The aim is to find, among 17 point defects in crystals that contain zinc, one with a gap between filled and empty levels of 3.193 eV within 0.100 eV. Candidates are calculated one by one using HSE06 in the unnamed code. Values of distance to the site's neighbours from earlier calculations are available for all candidates:

| candidate | crystal structure | defect | mean distance to neighbours (Å) |
|---|---|---|---|
| ZnCu2GeS4 | I-42m | 5% Cl | 2.545 |
| ZnGa2S4 | P-42m | P-doped, cell of 28 atoms | 2.340 |
| Zn2PN3 | Cmc2_1 | 25% Sb | 1.953 |
| InGaZnO4 | R3m | Fe-doped, cell of 49 atoms | 1.958 |
| Zn3P2 | P4_2/nmc | Cd-doped, cell of 40 atoms | 2.598 |
| ZnSiO3 | R-3 | 7.14% Sn | 2.010 |
| ZnCdSi2P4 | I-4 | Hg-doped, cell of 40 atoms | 2.524 |
| ZnTe | wurtzite | Sn-doped, cell of 36 atoms | 3.022 |
| ZnS | zinc blende | 6.25% Co | 2.332 |
| Zn5Be2Se3S4 | R3m | I-doped, cell of 42 atoms | 2.782 |
| Y2ZnNiO6 | R-3 | Cd-doped, cell of 40 atoms | 2.221 |
| ZnO | rock salt | Se-doped, cell of 54 atoms | 2.367 |
| Ca3Zn2Cu2P4 | P-3m1 | Sb-doped, cell of 33 atoms | 2.528 |
| ZnGeAs2 | I-42d | Pb-doped, cell of 40 atoms | 2.663 |
| ZnAg2SiO4 | Pc | As-doped, cell of 32 atoms | 2.351 |
| ZnCdSi2As4 | I-4 | Hg-doped, cell of 64 atoms | 2.630 |
| ZnCuAgSnSe4 | I-4 | Ge-doped, cell of 32 atoms | 2.406 |

The choice of candidate is guided by earlier results for point defects in crystals that contain zinc: in these, the distance to the site's neighbours and gap between filled and empty levels mostly move in opposite directions, so a larger distance to the site's neighbours points to a smaller gap between filled and empty levels.

The search starts with Hg-doped ZnCdSi2As4. Its gap between filled and empty levels comes out at 1.597 eV.

As the value falls short of the target, a crystal with a smaller distance to the site's neighbours is chosen next. This is ZnS with 6.25% Co, at 2.332 Å, and the result is 3.253 eV.

That matches the target within the tolerance, and the search stops.